Question: at which biaxial strain in the (0001) plane does the mean nearest-neighbour distance of W2Mo2TeSe7 (P3m1) reach 2.566 Å, within 0.001 Å? Calculations with SevenNet-0+D3(BJ) in SevenNet are used to answer it. The available settings are restricted to 0, +1, +2 and +3 %.

At 0 %, the first calculation yields 2.553 Å.

+2 % is chosen next because the value so far is too low and stretching a crystal usually moves its atoms apart. It gives 2.566 Å. The value is within the tolerance. The search ends.